### How the biaxial strain in the (001) plane controls the band gap of ZrPtGe (half-Heusler)

The question here is at which biaxial strain in the (001) plane the band gap of ZrPtGe (half-Heusler) reaches 1.14 eV, within 0.01 eV, and we answer it with PBEsol calculations in Quantum ESPRESSO 7.5. We're limited here, because the only settings available for a run are -4.5, -3, -1.5 and 0 %.

We start at 0 %, which gives 1.25 eV.

The first run lay at the limit of the available settings, and its value is too high. Of the settings left, -1.5 % is taken next. The result is 1.20 eV.

A straight line through the last two runs reaches the target at about -3.3 %. The nearest setting we can use is -3 %, and it gives 1.14 eV.

This lands close enough to 1.14 eV, so we are done after three runs.